The search covers 8 point defects in crystals that contain phosphorus, with the aim of finding a substitution energy of 0.24 eV (tolerance 0.06 eV). Candidates were calculated one after another with PBE+D3 in CP2K.

The distance to the site's neighbours of each candidate, taken from earlier calculations, is listed below.

```
candidate  crystal structure                                                                defect  mean distance to neighbours (Å)
AlInSbP                  R3m                                            Se-doped, cell of 28 atoms                             2.74
Cd2PCl                   R3m  Se-doped, +2.4% biaxial strain in the (0001) plane, cell of 28 atoms                             2.70
Al2PN                   R-3m                                             C-doped, cell of 28 atoms                             2.11
InBP2                  P-4m2                                            Sn-doped, cell of 32 atoms                             2.52
Al7As6P                 Imm2                                            Ge-doped, cell of 28 atoms                             2.52
In4PN3                 P-43m                                            Ge-doped, cell of 32 atoms                             2.51
Al2AsP                   R3m  Se-doped, +1.5% biaxial strain in the (0001) plane, cell of 28 atoms                             2.55
GaIn2P3                 P3m1                                            Ge-doped, cell of 24 atoms                             2.42
```

The choice of candidates relied on earlier results for point defects in crystals that contain phosphorus, in which the substitution energy is mostly lower where the distance to the site's neighbours is larger.

Starting with Se-doped Al2AsP, the substitution energy comes out as 0.35 eV.

To lower the result, a candidate with a larger distance to the site's neighbours was selected: Se-doped Cd2PCl, with 2.70 Å. It gives 0.25 eV.

The result matches the target of 0.24 eV within the tolerance, so this is the crystal sought.